Our task is to find the strain along [001] under uniaxial stress at which LaTiAlPbO6 (F-43m) has a band gap of 2.45 eV, within 0.01 eV. Calculations with revPBE, run in SIESTA 5.4.2, will answer it. Before these calculations, the structures were relaxed with a different method, PBEsol. Only the settings 0, +1, +2 and +3 % are open to calculation, and no values in between can be tried.

We begin at +1 % and obtain 2.53 eV. The value is too high, but from one run we cannot tell the direction. So we try +2 %, which gives 2.49 eV. A linear estimate from the last two runs puts the target near +3.0 %. The nearest setting we can use is +3 %, and it gives 2.45 eV. This meets the tolerance, and no further runs are needed.